Screening crystals of space group Fmmm by mean nearest-neighbour distance

In this exercise, the mean nearest-neighbour distance of 14 crystals of space group Fmmm is calculated one at a time with PET-OMat-S in UPET until one comes within 0.03 Å of 2.17 Å.

The following table gives the mean atomic mass, which is known in advance for all candidates:

```
candidate	mean atomic mass (u)
HfNbC2	74
Cd3FeO4	57
InTlAsCl	107
TaW2Si6	80
Pb4Te2SeS	149
Cs2Ni3Se4	84
GeSn	96
InTlAsBr	119
VMnB	39
TaMo4	113
NaPdPb	112
W5Mo2	159
TaNb2	122
InTlAsI	130
```

For crystals of space group Fmmm, the mean atomic mass and the mean nearest-neighbour distance mostly rise together in earlier results, with a higher mean atomic mass going with a larger mean nearest-neighbour distance. The choice below follows this.

1. First, InTlAsI is calculated, giving 2.99 Å.
2. Too high. A lower mean atomic mass is needed, so VMnB (39 u) is next, giving 2.19 Å.

Since the result lies within the tolerance, the search is over and this crystal is the one sought.